# Search over biaxial strain in the (001) plane for a target mean nearest-neighbour distance of InAlSb2 (P-4m2)

Runs with PBE in ABINIT were carried out on InAlSb2 (P-4m2) to find the biaxial strain in the (001) plane that gives a mean nearest-neighbour distance of 2.7343 Å, within 0.0010 Å. Calculations can be carried out only at the following settings: -2.25, -1.5, -0.75 and 0 %.

A first run was made at 0 %, giving 2.7493 Å. Because stretching a crystal usually moves its atoms apart, a value that is too high indicates on which side the next setting should lie. The run is therefore made with -0.75 %. It gives 2.7419 Å. A linear estimate from the last two runs places the target near -1.52 %. The closest available setting is -1.5 %, where 2.7346 Å was obtained. This meets the target of 2.7343 Å: at -1.5 %, 2.7346 Å was obtained, after three runs in all.